Adjustment of the formation energy of GaAgHg2Se4 (I-42m) by share of Se replaced by S

At which share of Se replaced by S does the formation energy of GaAgHg2Se4 (I-42m) come to -0.311 eV/atom, to within 0.002 eV/atom? Calculations with PBEsol in VASP are used to answer this. Calculations are available only at the following settings: 0, 25, 50, 75 and 100 %.

Starting at 0 %, the value obtained is -0.303 eV/atom. At the extreme setting used first, the value was too high. This leaves only the settings on one side to be tried. The run at 50 % gives -0.318 eV/atom.

Linear estimation from the two latest results suggests a setting of about 27 %. The nearest one available, 25 %, returns -0.311 eV/atom. With this result inside the tolerance, the search is complete after three runs.